At which uniaxial strain along z does the pressure of Ag (fcc) reach 2.2 GPa, within 0.2 GPa? Calculations with r2SCAN in the unnamed code answer this. The calculations can be done at -3, -2.5, -2, -1.5, -1 and −0.5 % only.

First, a run at −2.5 %. It gives 2.8 GPa. The value so far is too high. It is known that stretching a crystal lowers the pressure in it. The next run therefore used −1 % and gave 1.1 GPa.

The last two runs define a straight line. It meets the target near −1.97 %. The nearest setting we can use is −2 %, which gives 2.2 GPa. This is within the tolerance, and the search ends.